The search concerns Ge3N4 (Fd-3m): which biaxial strain in the (001) plane gives a strain normal to the plane of -0.7 %, within 0.1 %? It is carried out with PET-MAD-S 1.6 in UPET 0.3.1. Runs are restricted to the settings -1.5, -0.75, +0.75 and +1.5 %.

First, -1.5 % is tried, giving 1.3 %.

So far the result is too high. It is known that a crystal that is stretched in a plane usually gets thinner across it. The next setting was therefore -0.75 %, which gave 0.6 %.

A straight line through the last two runs reaches the target at about +0.64 %. The nearest available setting, +0.75 %, gives -0.6 %.

The target is reached within the tolerance, and the search is stopped.